Among 8 crystals that contain sulfur, I searched for one whose band gap equals 1.85 eV to within 0.10 eV, using PBE0 calculations in VASP 6.6.1, one candidate at a time. The structures used here are those obtained from an earlier relaxation with PBE. The table below gives the known mean atomic mass for every candidate.

| candidate | structure | mean atomic mass (u) |
|---|---|---|
| Cd2SeS | Cm | 84.0 |
| CdPbSeS | P3m1 | 107.7 |
| HgPbSeS | P3m1 | 129.7 |
| In4Te2SeS | Pm | 103.2 |
| InTl2SbS4 | I-42m | 96.7 |
| Mg2SeS | P3m1 | 39.9 |
| ZrTiS4 | P4/nbm | 44.6 |
| SrLiB3S6 | Cc | 29.0 |

In earlier results for crystals that contain sulfur, the ones whose mean atomic mass is higher mostly have a band gap that is smaller. This trend, which I apply only within crystals that contain sulfur, guided the choice.

Starting with Cd2SeS, I obtain 2.37 eV.

To bring the result down, I turned to In4Te2SeS, which has a higher mean atomic mass of 103.2 u. Its result is 1.93 eV.

That is within the tolerance of the target, and I stopped the search at this crystal.